**Setting the band gap of MgCd2Te3 (P3m1) by means of the biaxial strain in the (0001) plane**

At what biaxial strain in the (0001) plane does the band gap of MgCd2Te3 (P3m1) come to 1.054 eV, within 0.002 eV? Calculations with PBEsol+D3 in GPAW provide the answer. The geometry of each crystal comes from a prior relaxation with PBEsol. I could run the calculations only at the following settings: -1, 0, +1 and +2 %.

My first calculation was made at 0 % and gave 1.049 eV. The value was too low. Since one run alone does not indicate the direction, a second run followed at +2 %, giving 0.884 eV.

That step took the value away from the target. The next run was at −1 %, on the opposite side, and gave 1.054 eV. With this value inside the tolerance, I ended the search, having made three runs.